Selection of a crystal with a specified effective electron mass from crystals of space group Pm

The aim was to identify, among 13 crystals of space group Pm, a crystal whose effective electron mass equals 0.335 mₑ to within 0.020 mₑ. Calculations at the PBEsol level were run with VASP 6.6.1 for one candidate at a time. Values of minimum direct gap from earlier calculations are collected below for all candidates.

```
candidate     minimum direct gap (eV)
GeSnS2                            0.8
Zn8Cd2TeSeS8                      0.6
K2H2SO                            3.1
MgZnSn2O4                         1.6
Al3BAs2P2                         0.5
GaIn2BN4                          0.7
MgZn2SnO4                         1.6
Zr2TiPb3O9                        2.8
Zn4Te3Se                          0.8
BaCaTi2O6                         2.3
Mg3CdTe2Se2                       1.1
Lu3AlO6                           2.0
ZrSiGeN4                          2.1
```

For crystals of space group Pm, it was found earlier that the effective electron mass is mostly larger where the minimum direct gap is larger. This trend is used in selecting candidates.

For Mg3CdTe2Se2, calculated first, the result was 0.146 mₑ. The value falls short of the target. Accordingly, Lu3AlO6, whose minimum direct gap is larger at 2.0 eV, was calculated next and yielded 0.344 mₑ. This crystal meets the tolerance and is recorded as the result of the search, which required two runs.